## Choosing one of the crystals that contain germanium by its mean nearest-neighbour distance

In this part I wanted to find out which of 15 crystals that contain germanium has a mean nearest-neighbour distance of 2.7902 Å, within 0.0400 Å. I calculated the mean nearest-neighbour distance for one candidate at a time with LDA in VASP. I started from the known mean atomic mass of the candidates, listed below.

| candidate | mean atomic mass (u) |
|---|---|
| Si2Ge3Sn (Cmc2_1) | 65.46 |
| GeTe (wurtzite) | 100.11 |
| MgGeO3 (P4mm) | 28.99 |
| MgGePb2N4 (I-4) | 70.92 |
| Hf2GeSnO8 (Immm) | 56.36 |
| CoPd3Si3Ge (Pm) | 66.88 |
| InGeSbTe4 (I-4m2) | 117.09 |
| GeBiSbS4 (I-4m2) | 75.94 |
| Li2SiGeO5 (Cc) | 21.62 |
| ZrGeO4 (P-4m2) | 37.98 |
| Sc2Ge2O5 (P-3m1) | 35.02 |
| Si3GeO8 (P3m1) | 23.74 |
| BeGeSb2 (R3m) | 81.29 |
| SiGe3S8 (R-3m) | 41.87 |
| GeC (R3m) | 42.32 |

Among crystals that contain germanium, a higher mean atomic mass mostly goes with a larger mean nearest-neighbour distance, according to earlier results. This helped me decide which candidate to try. I started with Hf2GeSnO8, which gave 1.9576 Å. This was too low, so I chose a crystal with a higher mean atomic mass next: InGeSbTe4, whose mean atomic mass is 117.09 u. It gave 2.9325 Å. I drew a straight line through my last two results, which reaches the target at a mean atomic mass of roughly 108.23 u. I therefore chose GeTe, whose mean atomic mass is 100.11 u, and got 2.8027 Å. That meets the target of 2.7902 Å within the tolerance, so this is the crystal I wanted, found after three runs.